The search covers 10 films with (11-20) faces. Its aim is an electron affinity of 4.212 eV, within 0.100 eV. Each step is one calculation with HSE06 in VASP. The crystal structures had been relaxed beforehand with LDA. The following table shows the band gap for each candidate. The values come from earlier calculations.

| candidate | crystal structure | film | band gap (eV) |
|---|---|---|---|
| InGaZnO4(11-20) | R3m | 4.9 Å | 2.7 |
| Mg4Se3S(11-20) | R3m | 6.2 Å | 3.7 |
| BaSrCuBrO2(11-20) | R3m | 4.1 Å | 2.9 |
| AlGaSbAs(11-20) | P3m1 | 8.3 Å | 1.6 |
| CaBe2As2(11-20) | P-3m1 | 5.7 Å | 1.3 |
| Sr2CaF6(11-20) | P-3m1 | 7.9 Å | 7.2 |
| AlB3As2P2(11-20) | R3m | 8.5 Å | 1.1 |
| Al2BiAs(11-20) | R3m | 8.4 Å | 1.2 |
| NaLuS2(11-20) | R-3m | 7.6 Å | 3.6 |
| AlBAs2(11-20) | R3m | 16.4 Å | 0.8 |

This search draws on earlier results for films with (11-20) faces. In those, the electron affinity was mostly smaller when the band gap was larger. The next candidate is chosen accordingly. The calculation for BaSrCuBrO2(11-20) comes first. Its electron affinity is 1.283 eV. This is below the target. The next candidate should have a smaller band gap. The choice is AlBAs2(11-20) (0.8 eV), which gives 4.187 eV. This result meets the target of 4.212 eV. The search ends with this crystal.